The question is this. At which pressure does the band gap of La2ScAlO6 (P4/mmm) reach 3.48 eV, within 0.01 eV? Calculations with r2SCAN+rVV10 in VASP 6.6.1 will answer it. A prior relaxation with PBE provided the crystal structures. Runs are possible at 0, 2, 4, 6 and 8 GPa, and at no other setting.

The first run, at 0 GPa, gives 3.39 eV. The value from the first run is too low. That run used the outermost setting, so nothing lies further in that direction. We therefore turn to 2 GPa, and obtain 3.41 eV.

A straight line through the last two runs reaches the target at about 9.0 GPa. The nearest available setting is 8 GPa. It gives 3.48 eV. That value falls within the tolerance, and the search stops here.